At which number of layers does the ionisation energy of GeSe (Pnma) come to 4.666 eV, within 0.010 eV? Runs with LAK in VASP 6.6.1 were made to find out. Relaxation of the structures had been done with rev-vdW-DF2, ahead of the calculations listed here. The set of settings was fixed in advance at 1, 2, 3 and 4 layers, so runs could be made at these values only.

The search began at 3 layers, which gave 4.649 eV. Too low so far. One run alone could not show the direction, and a second was made at 1 layer, with 4.449 eV. Since the last step went the wrong way, 4 layers, on the opposite side, was tried next. It gave 4.673 eV. That met the target of 4.666 eV within the tolerance, so the search stopped.